**The pressure that gives Nb2AlC (P6_3/mmc) a chosen volume per atom**

For Nb2AlC (P6_3/mmc), the volume per atom depends on pressure. The aim is a value of 13.939 Å³, within 0.070 Å³. The calculations are done with r2SCAN in the unnamed plane-wave code. The settings at which a calculation may be performed are restricted to 0, 3, 6 and 12 GPa.

The first run is at 0 GPa. It gives 14.545 Å³. So far the result was too high. It is known that pressure lowers the volume per atom. That pointed to 3 GPa as the next setting. The run gave 14.320 Å³. The last two runs give a straight line. That line hits the target at roughly 8.1 GPa. So the next run is at 6 GPa. It yields 14.113 Å³. The direction was right. The step was too short. So 12 GPa is next, and it gives 13.739 Å³. No setting meets the target of 13.939 Å³. The target lies between the results for 6 GPa and 12 GPa. These two settings are neighbours. Neither result is within the tolerance. The closest is 6 GPa, at 14.113 Å³. A straight line between the two results reaches 13.939 Å³ at about 8.8 GPa.